A wanted maximum zone-centre phonon frequency without LO shift among crystals that contain indium: search notes

I go through 15 crystals that contain indium one by one, calculating the maximum zone-centre phonon frequency without LO shift with PBE in the unnamed plane-wave code, until one is within 10.00 cm⁻¹ of 323.63 cm⁻¹.

From earlier calculations I already have the bulk modulus of each candidate:

```json
[
  {"candidate": "LiInTe2 (R3m)", "bulk modulus (GPa)": 21.05},
  {"candidate": "In3BAs2P2 (R3m)", "bulk modulus (GPa)": 61.17},
  {"candidate": "ScZn4InO7 (P6_3/mmc)", "bulk modulus (GPa)": 134.34},
  {"candidate": "YAlInN3 (P3m1)", "bulk modulus (GPa)": 175.91},
  {"candidate": "In2BSb2P (P3m1)", "bulk modulus (GPa)": 53.07},
  {"candidate": "Sc4InN5 (C2/m)", "bulk modulus (GPa)": 189.82},
  {"candidate": "AlGaInAs3 (P3m1)", "bulk modulus (GPa)": 57.15},
  {"candidate": "ZrTiInN (P-6m2)", "bulk modulus (GPa)": 133.14},
  {"candidate": "Al2GaInSb4 (P-4m2)", "bulk modulus (GPa)": 44.63},
  {"candidate": "CuInS2 (Pmn2_1)", "bulk modulus (GPa)": 59.83},
  {"candidate": "GaIn5N6 (Pmm2)", "bulk modulus (GPa)": 127.26},
  {"candidate": "ScInO3 (R-3c)", "bulk modulus (GPa)": 141.40},
  {"candidate": "Sr2YInTe5 (Cmc2_1)", "bulk modulus (GPa)": 29.59},
  {"candidate": "In2PN (P-4m2)", "bulk modulus (GPa)": 81.35},
  {"candidate": "Sc3GaIn2N6 (R3)", "bulk modulus (GPa)": 134.32}
]
```

I go by a trend from earlier results for crystals that contain indium: the ones with a higher bulk modulus mostly also have a higher maximum zone-centre phonon frequency without LO shift.

1. For YAlInN3, the first candidate, the maximum zone-centre phonon frequency without LO shift is 612.33 cm⁻¹.
2. Too high. I switch to a lower bulk modulus, choosing In3BAs2P2 at 61.17 GPa: 677.04 cm⁻¹.
3. Against the rule of thumb, In3BAs2P2 takes me further from the target. The bulk modulus alone does not decide it, and I go on. Since the value is too high, I pick Sr2YInTe5, whose bulk modulus is lower at 29.59 GPa. Result: 196.31 cm⁻¹.
4. A straight line through the last two results puts the target at a bulk modulus of about 37.95 GPa. Of the candidates left, Al2GaInSb4 is nearest (44.63 GPa), and it gives 313.71 cm⁻¹.

This is the crystal sought. Search finished after four runs.